Goal: a minimum direct gap of 3.285 eV for Li6TeO6 (R-3), within 0.020 eV, by adjusting the biaxial strain in the (0001) plane. Calculations: PBE, VASP. The only settings available for runs are 0, +1.2, +2.4 and +3.6 %.

First run: 0 %, result 3.463 eV.

Since the starting setting was already an extreme one and the result was too high, I could only move in one direction. The next run, with +2.4 %, gives 3.325 eV.

From a linear estimate over the last two runs, the target should be near +3.1 %. The nearest setting I can use is +3.6 %: 3.239 eV.

I stopped here without a setting that works. The neighbours +2.4 % and +3.6 % give results on either side of 3.285 eV, and neither falls within the tolerance. +2.4 % comes closest with 3.325 eV. Interpolating linearly between them gives about +3.0 %.